The aim is to find the biaxial strain in the (001) plane at which the band gap of HfTi3O8 (Cm) reaches 2.478 eV, to within 0.020 eV. Calculations with PBE in CP2K are used for this. Calculations are restricted to -2.25, -1.5, -0.75 and 0 %, with no values in between.

The search starts at 0 %, which gives 2.009 eV. An extreme setting was tried first and gave too low a value. The remaining options all lie on one side, so -1.5 % comes next: 2.362 eV. Drawing a straight line through the last two results gives about -1.99 %, so the next run is at -2.25 %, the nearest setting. It gives 2.471 eV. The result is close enough to the target, and no further runs are needed.

The complete set of runs, listed in the order performed, is as follows.

| strain (%) | band gap (eV) |
|---|---|
| 0 | 2.009 |
| -1.5 | 2.362 |
| -2.25 | 2.471 |